## Selecting among crystals that contain fluorine by band gap

The question is which of 10 crystals that contain fluorine has a band gap of 1.20 eV, within 0.20 eV. The band gap is calculated with PW91 in GPAW, for one candidate at a time. The structures used here come from an earlier relaxation with PBEsol.

The table below lists the mean atomic mass of each candidate. These values are already known.

```
candidate                  mean atomic mass (u)
PbF2 (Pnma)                                81.7
Rb2HgMoF6 (Fm-3m)                          58.1
Ba4I2BrClF4 (I4mm)                         82.9
NaLi2F3 (P2/m)                             15.6
RbMgCuF4 (P4/mmm)                          35.6
NaMgF3 (cubic perovskite)                  20.9
SnPbPF (Amm2)                              94.0
LiMnF3 (P2_13)                             23.8
ZrVF6 (Fm-3m)                              32.0
Ca2Mg2OF6 (Pmmn)                           23.5
```

The choice is guided by earlier results. For crystals that contain fluorine, those with a higher mean atomic mass mostly show a smaller band gap.

1. The search begins with Rb2HgMoF6, which gives 0.00 eV.
2. This lies below the target. A crystal with a lower mean atomic mass is tried next: RbMgCuF4, at 35.6 u. The result is 0.00 eV.
3. The result is too low. The next candidate is Ca2Mg2OF6, with a lower mean atomic mass of 23.5 u. It gives 4.79 eV.
4. A straight line through the last two results puts the target at a mean atomic mass of about 32.6 u. Of the candidates left, ZrVF6 comes nearest, at 32.0 u. It gives 1.08 eV.

This is the crystal that was looked for. The search ends here.